Using PET-OMat-S in UPET, we searched for the biaxial strain in the (001) plane giving a volume per atom of 14.48 Å³ for Ba2LaCu3O7 (Pmmm), to within 0.05 Å³. The available runs covered -3, -1.5, 0, +1.5 and +3 % and no other settings.

A first run at −1.5 % gave 14.00 Å³.

The result so far was too low. It is known that stretching a crystal usually gives it more volume, so +1.5 % was chosen next and gave 14.47 Å³. This was within the tolerance, and the search ended after two runs.